# Locating the share of Cd replaced by Mg at which CdS (zinc blende) attains a given lattice parameter a

At which share of Cd replaced by Mg does the lattice parameter a of CdS (zinc blende) come to 5.7729 Å, to within 0.0100 Å? This question is addressed through PBEsol0 calculations carried out in VASP 6.6.1. The runs are restricted to 0, 25, 50, 75 and 100 %, and no other settings are available.

The initial run was made at 0 % and produced 5.8187 Å.

The first run used the setting at one end of the range, and its value came out too high. That leaves only the settings on one side, so 50 % is tried next. It gives 5.7190 Å.

A linear estimate from the last two results places the target at about 23 %. The run was made at 25 %, the closest setting available, and yielded 5.7687 Å.

This value agrees with the target of 5.7729 Å within the tolerance, and the search ends here.